The aim is to find, among 16 crystals that contain silicon, a crystal whose formation energy is -1.7130 eV/atom, to within 0.0800 eV/atom. Candidates are calculated one after the other using PBEsol in SIESTA 5.4.2. Earlier calculations already give the volume per atom for every candidate, as listed here.

| candidate | volume per atom (Å³) |
|---|---|
| SiSn (P-3m1) | 27.206 |
| SiGe2C (P-4m2) | 16.598 |
| MgSiSb2 (Pna2_1) | 30.494 |
| CoNi2PdSi8 (Cm) | 13.594 |
| TiTaV2Si4 (Pmm2) | 14.036 |
| GaCuSiSnO6 (R3) | 10.309 |
| PdPtSi2 (P2_1/m) | 14.809 |
| Ta3SiC2 (P6_3/mmc) | 12.647 |
| SiSb (P6_3/mmc) | 26.550 |
| Si3Ge4Sn3 (Cm) | 25.681 |
| Ti3TaSi3Ge (Pmm2) | 14.963 |
| Sr2Mn2SiGe (Pmm2) | 23.880 |
| CoNiPd2Si2Ge2 (Pm) | 13.863 |
| CdAg2SiS4 (I-42m) | 21.835 |
| TiSi3O8 (C222) | 9.360 |
| Si5Pb (P3m1) | 23.077 |

In earlier results for crystals that contain silicon, the ones with a larger volume per atom mostly had a higher formation energy as well. This serves as a guide for the search.

A first calculation for TiSi3O8 yields a formation energy of -2.7921 eV/atom. To bring the value up, a crystal with a larger volume per atom is needed. SiGe2C, with a volume per atom of 16.598 Å³, gives 0.5213 eV/atom. Drawing a straight line through the two latest results, the target should lie near a volume per atom of 11.717 Å³. The closest remaining candidate is Ta3SiC2 (12.647 Å³), which yields -0.6407 eV/atom. Too high. Moving to a smaller volume per atom, the next choice is GaCuSiSnO6 (10.309 Å³), which yields -1.7370 eV/atom. The result falls within the tolerance, so this crystal is the answer and no more candidates need checking.